The question here is which of 10 crystals that contain indium has a minimum direct gap of 0.315 eV, within 0.050 eV. The minimum direct gap is calculated one candidate at a time with HLE17 in VASP. A separate method, r2SCAN, was used to relax the crystal structures before these calculations were made.

Each candidate's mean atomic mass is known in advance and appears in the table below.

```
candidate       structure  mean atomic mass (u)
InCuSe2             I-42d                 84.08
GaInAu2S4             I-4                 88.34
Al3In2As3P2           R3m                 59.73
InTlSe2               R3m                119.29
Al3GaInP5             R3m                 42.04
AlInAsP               R3m                 61.92
TaInPt       half-Heusler                163.62
GaInSe2               R3m                 85.62
Al3GaInAs5            R3m                 64.01
Al3GaInSb5            R3m                 87.43
```

Among crystals that contain indium, the minimum direct gap has mostly been found to decrease as the mean atomic mass becomes higher in earlier results, so this helped decide which candidate to try next. The first candidate is Al3GaInAs5, and its minimum direct gap comes out as 0.736 eV. The value is too high. The next choice is therefore GaInAu2S4, which has a higher mean atomic mass of 88.34 u, and its result is 0.546 eV. A linear estimate points to a mean atomic mass of about 117.92 u. Among the remaining crystals, InTlSe2 is closest (119.29 u). For it, 1.041 eV is found. With InTlSe2, the value moved away from the target instead of closer, which shows that the mean atomic mass does not decide everything. The search therefore continues. Since the result is above the target, a crystal with a higher mean atomic mass is chosen next. This is TaInPt, whose mean atomic mass is 163.62 u, and it gives 0.347 eV. This result is close enough to the target of 0.315 eV, so the search ends with this crystal after four runs.